Finding a crystal with a chosen electron affinity among films that contain indium

Target: an electron affinity of 4.1 eV, within 0.1 eV. Candidates: 15 films that contain indium. I calculate them one by one with r2SCAN, in VASP 6.6.1. Known band gaps of the candidates, from earlier calculations:

| candidate | crystal structure | film | band gap (eV) |
|---|---|---|---|
| In2AsP(11-20) | R3m | 4.2 Å | 1.981 |
| In2SbAs(11-20) | R3m | 4.5 Å | 1.557 |
| InBSb2(11-20) | P3m1 | 6.1 Å | 0.166 |
| Al2GaInSbAs3(010) | Cm | 6.2 Å | 0.582 |
| In3SbAs2(100) | I-4m2 | 6.6 Å | 0.496 |
| GaInAsN(11-20) | P3m1 | 5.6 Å | 0.721 |
| Ga2InAs2P(100) | Imm2 | 6.1 Å | 0.713 |
| InAlSb2(11-20) | P3m1 | 4.5 Å | 1.708 |
| LiInSe2(010) | Pna2_1 | 12.6 Å | 2.308 |
| GaInP2(11-20) | P3m1 | 8.0 Å | 1.966 |
| Sc4InN5(010) | Immm | 4.5 Å | 1.451 |
| In5Sb2AsP2(010) | Cm | 6.5 Å | 0.664 |
| GaIn3Te4(100) | I-42m | 8.3 Å | 0.751 |
| Al2GaInSb4(010) | Cm | 11.0 Å | 0.830 |
| AlGa2In2P5(11-20) | R3m | 4.0 Å | 2.235 |

Earlier results for films that contain indium show that those with a larger band gap mostly have a smaller electron affinity. I use this to choose candidates. I start with Al2GaInSbAs3(010). Its electron affinity comes out at 4.7 eV. Too high. Moving to a larger band gap, the next choice is Sc4InN5(010) (1.451 eV), which yields 2.5 eV. A straight line through the last two results puts the target at a band gap of about 0.819 eV. Of those left, Al2GaInSb4(010) comes nearest, at 0.830 eV. It gives 4.1 eV. That is the crystal sought. I needed three runs to find it.